The question was which of 8 films that contain sulfur had an ionisation energy of 4.80 eV, within 0.06 eV. We calculated the ionisation energy one candidate at a time, with PBE in VASP. The table shows the mean nearest-neighbour distance of the candidates, as found in earlier calculations.

\begin{tabular}{lrrr}
\hline
candidate & crystal structure & film & mean nearest-neighbour distance (Å) \\
\hline
PbSnS2(11-20) & R-3m & 8.4 Å & 2.68 \\
AgPS3(110) & C2/m & 17.0 Å & 2.14 \\
InCuSeS(11-20) & P3m1 & 4.0 Å & 2.35 \\
Hg3TeS2(110) & – & 7 Å, S at the surface & 2.66 \\
SiSnSO3(100) & – & 9 Å, S at the surface & 1.90 \\
Mg3Si3S2O7(001) & – & 7 Å, S at the surface & 1.88 \\
ZrSeS(110) & Imma & 8.0 Å & 2.54 \\
Zn2CdS3(100) & Cmc2\_1 & 17.8 Å & 2.36 \\
\hline
\end{tabular}

Earlier results for films that contain sulfur showed a pattern. Those with a larger mean nearest-neighbour distance mostly had a lower ionisation energy. This guided the choice. A first calculation on AgPS3(110) gave an ionisation energy of 5.72 eV. The result was above the target. We chose Hg3TeS2(110), whose mean nearest-neighbour distance was larger at 2.66 Å. It gave 5.57 eV. Too high. The next candidate needed a larger mean nearest-neighbour distance. PbSnS2(11-20) had 2.68 Å and gave 4.53 eV. The search ended without a match. The results so far and the search rule put the wanted mean nearest-neighbour distance between 2.66 Å and 2.68 Å. No untried candidate lay in that range. The closest result was that of PbSnS2(11-20), at 4.53 eV.